The question is this. At which isotropic strain does the band gap of BeS (zinc blende) reach 2.93 eV, within 0.01 eV? Calculations with PBEsol in the unnamed plane-wave code will answer it. Only the settings -3, -2.5, -2, -1, 0, +0.5, +1, +1.5, +2, +2.5 and +3 % can be computed. Values between them are not available.

The search starts at 0 %, which gives 2.91 eV.
The value is below the target. The direction to move is not yet known, so we try -3 %. The result is 2.68 eV.
This step took us in the wrong direction. A run at +0.5 %, on the other side, gives 2.94 eV.
With 2.94 eV at +0.5 %, the target is met. The search is finished after three runs.